The aim is to find, among 12 point defects in crystals that contain titanium, one with a maximum gap near the Fermi level of 2.9 eV, within 0.1 eV. Candidates are calculated one after the other with PBEsol in the unnamed code. Earlier calculations give the distance to the site's neighbours of each candidate:

| candidate | crystal structure | defect | mean distance to neighbours (Å) |
|---|---|---|---|
| BaSrTi2O6 | Cm | La-doped, cell of 40 atoms | 2.7066 |
| ZrHf2TiO8 | C222 | N-doped, cell of 48 atoms | 2.1084 |
| TiO2 | Imma | V-doped, +3% biaxial strain in the (100) plane, cell of 30 atoms | 1.9412 |
| MgHfTiO5 | Amm2 | V-doped, cell of 48 atoms | 1.9674 |
| ZrHfTi2O8 | Cmm2 | 25% V | 1.9446 |
| Zr2HfTiO8 | C222 | Y-doped, cell of 36 atoms | 2.2187 |
| BaTiO3 | P4mm | 25% Sr | 2.7847 |
| Zr3TiO8 | P-43m | 6.25% N | 1.8752 |
| ZrTiP2Cl2 | – | Ga-doped, sheet, cell of 36 atoms | 2.9721 |
| TiZnO3 | R-3 | V-doped, cell of 40 atoms | 1.9411 |
| Ti2GaPt2Sb | I-42d | Nb-doped, cell of 24 atoms | 2.8799 |
| SrTiO3 | I4/mcm | Mo-doped, cell of 40 atoms | 2.6711 |

Earlier results for point defects in crystals that contain titanium show that those with a larger distance to the site's neighbours mostly have a smaller maximum gap near the Fermi level. This guides the choice of candidates.

The search starts with BaTiO3 with 25% Sr, which gives 1.9 eV. The result falls short of the target. Next comes N-doped ZrHf2TiO8, whose distance to the site's neighbours is smaller at 2.1084 Å. Result: 1.7 eV. N-doped ZrHf2TiO8 moved the value away from the target. The distance to the site's neighbours is therefore not the only factor, and the search continues. Since the value is below the target, the search moves to a smaller distance to the site's neighbours. V-doped TiZnO3, at 1.9411 Å, yields 2.4 eV. Too low. A crystal with a smaller distance to the site's neighbours is chosen, Zr3TiO8 with 6.25% N (1.8752 Å), and gives 2.9 eV. The crystal meets the criterion, so no further candidate is needed. Total: four runs.